# Target maximum zone-centre phonon frequency without LO shift of WMoSe4 (single layer): determination of the biaxial strain in its plane

Calculations with GFN1-xTB in tblite determine the biaxial strain in its plane at which the maximum zone-centre phonon frequency without LO shift of WMoSe4 (single layer) comes to 299.72 cm⁻¹, within 0.60 cm⁻¹. The choice of setting is restricted to 0, +1, +2 and +3 %.

Starting at 0 % gives 308.48 cm⁻¹. With the first run at an extreme setting giving too high a value, the search can continue on one side only. It continues with +1 %, which gives 304.41 cm⁻¹.

A linear estimate from the last two runs puts the target near +2.2 %. The closest setting available is +2 %, which gives 300.13 cm⁻¹. This meets the target within the tolerance, and no further runs are needed.